This section seeks, among 11 crystals of space group P2_1/c, a crystal whose band gap equals 5.07 eV to within 0.10 eV, with each candidate calculated in turn using HSE06@PBE as implemented in GPAW 26.7.0. The geometries were not relaxed anew here, but taken from an earlier relaxation with PBEsol.

Each candidate's mean atomic mass is available beforehand and is given in the following table.

| candidate | mean atomic mass (u) |
|---|---|
| BaSnO2 | 72 |
| LiBO2 | 12 |
| LiCO2 | 13 |
| YNbO4 | 41 |
| ZrNF | 41 |
| SrSiN2 | 36 |
| Sn2Sb2O7 | 54 |
| NaBS2 | 24 |
| RbInBr4 | 87 |
| SrMgO4 | 29 |
| BiSbO4 | 66 |

For crystals of space group P2_1/c, earlier results indicate that a higher mean atomic mass mostly comes with a smaller band gap. This relation is used to direct the search.

The first crystal calculated is SrSiN2, which gives 4.29 eV. The result lies below the target, so the next candidate should have a lower mean atomic mass. This is NaBS2, whose mean atomic mass is 24 u, and it yields 3.16 eV. This result for NaBS2 departs from the expected trend and moves away from the target, a sign that other factors besides the mean atomic mass play a part. The search is therefore continued. Because the value is below the target, LiBO2 is tried next, since its mean atomic mass of 12 u is lower. It returns 7.45 eV. The last two results, joined by a straight line, point to a mean atomic mass of about 19 u. The search therefore continues with LiCO2, whose mean atomic mass of 13 u is the closest among those left, and obtains 5.09 eV. With this result, the crystal in question is identified as the one that was sought, after four runs in total.